Among 13 crystals that contain cadmium, one with a formation energy of -0.470 eV/atom (tolerance 0.070 eV/atom) is sought. Each candidate is calculated separately, LDA in Quantum ESPRESSO 7.5. The candidates and their mean nearest-neighbour distances, as found in earlier calculations, are as follows.

| candidate | mean nearest-neighbour distance (Å) |
|---|---|
| ZnCdSe2 (P3m1) | 2.460 |
| Ti2Cd (I4/mmm) | 2.770 |
| Cd4HgSeS4 (I-4m2) | 2.506 |
| CdSb (Pbca) | 2.767 |
| ZnCdO2 (P3m1) | 1.991 |
| ZnCdSe2 (P-4m2) | 2.468 |
| CdFeF4 (P4/mmm) | 2.186 |
| CdPtPb (Imma) | 2.776 |
| CdPbTe2 (P3m1) | 2.847 |
| Zn3Cd2Se2S3 (R3m) | 2.365 |
| MgZn3CdS5 (R3m) | 2.323 |
| MnCdTe2 (P-3m1) | 2.834 |
| CdCuF4 (P4/mmm) | 2.176 |

Earlier results for crystals that contain cadmium show that those with a larger mean nearest-neighbour distance mostly have a higher formation energy. This guides the choice of the next candidate.

1. First candidate: ZnCdO2, formation energy -1.379 eV/atom.
2. The result is too low. Moving to a larger mean nearest-neighbour distance, Zn3Cd2Se2S3 at 2.365 Å gives -0.688 eV/atom.
3. Linear estimate: target near mean nearest-neighbour distance 2.483 Å. ZnCdSe2 (P-4m2), at 2.468 Å, is closest among those left and gives -0.581 eV/atom.
4. Drawing a straight line through the last two results gives about 2.575 Å for the mean nearest-neighbour distance. Of those left, Cd4HgSeS4 (2.506 Å) is nearest: -0.556 eV/atom.
5. Too low. CdSb, whose mean nearest-neighbour distance is 2.767 Å, is larger in mean nearest-neighbour distance and gives 0.004 eV/atom.

The search ended without a match. Based on the results so far and the search rule, the wanted crystal should have a mean nearest-neighbour distance between 2.506 Å and 2.767 Å, but none of the untried candidates falls in that range. The closest result was that of Cd4HgSeS4, at -0.556 eV/atom.